Which biaxial strain in the (001) plane brings the volume per atom of Ti5NbO12 (C2/m) to 10.27 Å³? We accept results within 0.02 Å³. Each run is done with VASP at the PBEsol level. Runs are only possible at -2.4, -1.6, -0.8 and 0 %.

Starting point: 0 %. This gives 10.59 Å³. So far the result is too high. From physics, stretching a crystal usually gives it more volume. The next setting is chosen on the side this points to. −1.6 % gives 10.37 Å³. Drawing a straight line through the last two results gives about −2.33 %. The next run is at −2.4 %, the nearest option. The result is 10.27 Å³. This matches 10.27 Å³ within the tolerance. No further runs are needed.